Among 9 crystals of three elements, one is sought whose band gap equals 1.304 eV to within 0.200 eV. Calculations with HSEsol in VASP 6.6.1 are made for a single candidate at a time. The crystal structures were relaxed beforehand with PBEsol, a different method from the one used for the values here. The table below lists the known mean atomic mass of each candidate.

```
candidate          mean atomic mass (u)
Rb2NiF6 (Fm-3m)                   38.18
SrGaSn (P6_3/mmc)                 92.02
AlBO3 (R-3c)                      17.16
ZnSnSb2 (I-42d)                  106.90
AlAgO2 (P6_3/mmc)                 41.71
ZnCdO2 (P3m1)                     52.45
MoSeO (P4/nmm)                    63.64
ScAlN2 (Pmmn)                     24.99
SrZrO3 (Pnma)                     45.37
```

Earlier results for crystals of three elements show that those with a higher mean atomic mass mostly have a smaller band gap, and this guides the choice of candidates.

Starting with SrZrO3 gives a band gap of 5.316 eV. With the value above the target, a candidate with a higher mean atomic mass is needed, and SrGaSn (92.02 u) gives 0.000 eV. The value falls short of the target, so the next candidate should have a lower mean atomic mass. MoSeO, at 63.64 u, gives 0.000 eV. The result lies below the target. The next choice, ZnCdO2, has a lower mean atomic mass of 52.45 u and gives 1.365 eV. That matches the target of 1.304 eV to within tolerance, so this crystal is the one sought, found after four runs.